# Finding a wanted elastic constant C11 among crystals of space group P-4m2

Which of 12 crystals of space group P-4m2 has an elastic constant C11 of 349.25 GPa, within 10.00 GPa? To answer this, the elastic constant C11 is computed with PET-OMat-S, using UPET, for one candidate at a time.

From earlier calculations, the mean nearest-neighbour distance is known for every candidate. The values are shown below.

| candidate | mean nearest-neighbour distance (Å) |
|---|---|
| MgZnTe2 | 2.72 |
| AlFeCo3Pd3 | 2.60 |
| MnCoPd3Pt3 | 2.74 |
| Pt2NCl | 2.15 |
| ZrHf2WO8 | 2.11 |
| In2SbAs | 2.75 |
| Ca2Pb3Sb3 | 3.40 |
| Zr3WO8 | 2.12 |
| Li2FeTe2 | 2.73 |
| HfNbO4 | 2.08 |
| HfSiGe2 | 2.49 |
| LiHgSnSb2 | 2.96 |

The choice is guided by earlier results for crystals of space group P-4m2, in which a larger mean nearest-neighbour distance was mostly accompanied by a lower elastic constant C11. The calculation for In2SbAs, the first candidate, gives 77.59 GPa. This is too low, so the next candidate should have a smaller mean nearest-neighbour distance: HfNbO4, with 2.08 Å. It gives 344.49 GPa. This crystal meets the target of 349.25 GPa within the tolerance, and the search ends after two runs.